### Reaching a chosen lattice parameter b in W3O8 (Cmmm) by adjusting the share of W replaced by Nb

The target is a lattice parameter b of 10.324 Å (within 0.010 Å) for W3O8 (Cmmm). Calculations with PBE in CP2K locate the required share of W replaced by Nb. Within this study, simulations are restricted to 0, 33.3, 66.7 and 100 %.

Starting from 66.7 %, the result is 10.352 Å. This is too high, and one run does not indicate the direction, so a second run at 100 % follows. It gives 10.568 Å. Going back the other way to 33.3 % gives 10.323 Å. Since this matches the target of 10.324 Å within the tolerance, no further runs are needed. By interpolation, a value of exactly 10.324 Å lies at about 34.5 %.

The table below collects every run reported here, ordered as carried out.

```
share replaced (%)   b (Å)
66.7                10.352
100                 10.568
33.3                10.323
```